Calculations with PBEsol in SIESTA are used to find, among 8 crystals that contain tantalum, a crystal with a formation energy of 0.1279 eV/atom, within 0.0300 eV/atom. The candidates are treated one at a time.

The following table lists the known mean atomic mass of each candidate.

| candidate | mean atomic mass (u) |
|---|---|
| Ta2F (Fmmm) | 126.97 |
| TaW7 (Pm-3) | 183.48 |
| Mg4Ta2S9 (P-3c1) | 49.84 |
| TaP (rock salt) | 105.96 |
| TaVCN (P3m1) | 64.48 |
| TaNbP2 (Cc) | 83.95 |
| TiTaAl2 (I4/mmm) | 70.70 |
| Ta3P2C (Amm2) | 102.80 |

As earlier results for crystals that contain tantalum show, those with a higher mean atomic mass mostly have a higher formation energy as well, and this relationship informs the order in which candidates are examined.

The calculation for TaNbP2, taken first, gives -1.0688 eV/atom. Since the result falls short of the target, the next candidate is chosen with a higher mean atomic mass. This is TaW7, with a mean atomic mass of 183.48 u, and its calculation yields 0.1096 eV/atom. As this value is within the tolerance of the target, the search is concluded, and this crystal is the one sought.